The question to be answered is at which strain along [001] under uniaxial stress the density of Ni3PtSiGe3 (Pm) reaches 9.281 g/cm³, within 0.004 g/cm³. It is answered by calculations with PBEsol in CP2K. The settings at which a calculation may be performed are restricted to -2.4, -1.6, -0.8 and 0 %.

The search is begun at 0 %, where 9.230 g/cm³ is found. It is known that stretching a crystal usually lowers its density. With the current value too low, the setting is therefore moved to -0.8 %, and 9.257 g/cm³ is obtained. The linear estimate from the last two runs is about -1.51 %. Since -1.6 % is the nearest available setting, it is chosen, and it gives 9.284 g/cm³. The result agrees with the target within the tolerance, so the search is stopped after three runs.